### Searching crystals that contain barium for a target maximum zone-centre phonon frequency without LO shift

Among 12 crystals that contain barium, we want one whose maximum zone-centre phonon frequency without LO shift comes to 410 cm⁻¹, within 20 cm⁻¹. Calculations run one candidate at a time with SevenNet-l3i5 in SevenNet.

Below is the bulk modulus of each candidate, as found in earlier calculations.

| candidate | structure | bulk modulus (GPa) |
|---|---|---|
| BaCaHf2O6 | Pm | 143.3 |
| Ba2RuSnO6 | Fm-3m | 149.3 |
| Ba2NbInO6 | P4/mmm | 128.2 |
| BaSrTi2S6 | P4/mmm | 81.5 |
| Ba2ScHfO6 | Fm-3m | 137.4 |
| Ba2TiRuO6 | P4/mmm | 156.3 |
| Ba2Fe4Se3S3 | Amm2 | 44.8 |
| BaCa2F6 | P-3m1 | 68.2 |
| BaZr2PbO6 | P4/mmm | 149.2 |
| BaCa5 | C2/m | 14.2 |
| BaSrCuO3 | Imm2 | 88.1 |
| Ba2ZrTiO6 | Fm-3m | 156.3 |

In earlier results for crystals that contain barium, the ones whose bulk modulus is higher mostly have a maximum zone-centre phonon frequency without LO shift that is higher, so the bulk modulus is a useful guide here.

The first candidate is Ba2ScHfO6, and its maximum zone-centre phonon frequency without LO shift comes out as 735 cm⁻¹. Being too high, this points towards a lower bulk modulus. The candidate Ba2Fe4Se3S3, with a bulk modulus of 44.8 GPa, gives 384 cm⁻¹. From a straight line through the last two results, the target lies at a bulk modulus of about 51.7 GPa. The best match left is BaCa2F6, with 68.2 GPa, and it gives 366 cm⁻¹. The step to BaCa2F6 went against expectations and away from the target. The bulk modulus alone does not decide the outcome, and we continue from here. Being too low, the value points to a higher bulk modulus. Accordingly, BaSrTi2S6 (81.5 GPa) is calculated next, giving 418 cm⁻¹. This crystal meets the requirement, which finishes the search after four runs.